Among 11 crystals of 5 elements, one with a longitudinal speed of sound of 7.300 km/s to within 0.200 km/s is sought. Candidates are calculated one after another, using PET-OMat-S in UPET.

Earlier calculations give the following values of mean nearest-neighbour distance for the candidates.

```json
[
  {"candidate": "ScGa2InB4N8", "structure": "C2", "mean nearest-neighbour distance (Å)": 1.72},
  {"candidate": "Cd2HgTeSeS", "structure": "C2", "mean nearest-neighbour distance (Å)": 2.67},
  {"candidate": "MnCuAgSiTe4", "structure": "I-4", "mean nearest-neighbour distance (Å)": 2.63},
  {"candidate": "Cu4SeC4S3N4", "structure": "R3m", "mean nearest-neighbour distance (Å)": 1.49},
  {"candidate": "MgAg2HgAs2S6", "structure": "P1", "mean nearest-neighbour distance (Å)": 2.37},
  {"candidate": "Cd2Ge2BiAs2P", "structure": "C2", "mean nearest-neighbour distance (Å)": 2.51},
  {"candidate": "MgZnCd2Se2S2", "structure": "Fmm2", "mean nearest-neighbour distance (Å)": 2.48},
  {"candidate": "Ga3In3SbAsP4", "structure": "Pm", "mean nearest-neighbour distance (Å)": 2.49},
  {"candidate": "Al3GaB2As4P2", "structure": "Cm", "mean nearest-neighbour distance (Å)": 2.22},
  {"candidate": "Mg2Zn2Cd4Te5Se3", "structure": "Pm", "mean nearest-neighbour distance (Å)": 2.66},
  {"candidate": "Sc2Al2GaInN6", "structure": "Cm", "mean nearest-neighbour distance (Å)": 1.98}
]
```

Within crystals of 5 elements, earlier results associate a larger mean nearest-neighbour distance mostly with a lower longitudinal speed of sound, which guides the choice.

1. MnCuAgSiTe4 is calculated first. Its longitudinal speed of sound is 3.538 km/s.
2. With the value too low, the next choice is ScGa2InB4N8, whose mean nearest-neighbour distance of 1.72 Å is smaller. The calculation gives 8.534 km/s.
3. The last two results, taken on a straight line, reach the target at a mean nearest-neighbour distance of approximately 1.94 Å. The candidate closest to this value is Sc2Al2GaInN6 (1.98 Å), for which the result is 7.406 km/s.

This meets the target within the tolerance, and the crystal sought is thus identified.